The goal is to find the pressure at which the density for NbAlO4 (P-4m2) comes to 5.430 g/cm³, within 0.020 g/cm³. I ran PBEsol calculations in VASP 6.6.1 at several settings. Runs are limited to 0, 5, 10 and 20 GPa, and no other settings are available.

At 0 GPa, the first calculation comes out at 5.232 g/cm³. The current value is too low, and pressure raises the density. That makes 5 GPa the sensible next step. It gave 5.362 g/cm³. Right direction, not enough distance. Going further to 10 GPa gives 5.481 g/cm³. The target of 5.430 g/cm³ falls between the results for 5 GPa and 10 GPa, two neighbouring settings, yet neither one is close enough. 10 GPa comes nearest at 5.481 g/cm³. Interpolating linearly between them puts the target at roughly 7.9 GPa.